We search for the strain along [0001] under uniaxial stress that brings the volume per atom of Ga2TeSe (P-3m1) to 26.997 Å³ ± 0.040 Å³, using PBE+D3(BJ) in GPAW. Only -3.6, -2.4, -1.2 and 0 % can be used as settings for the runs.

At 0 %, the first calculation yields 27.235 Å³. The search moves to -1.2 %, because the value is too high and stretching a crystal usually gives it more volume. The result there is 26.985 Å³. This meets the target within the tolerance, which ends the search.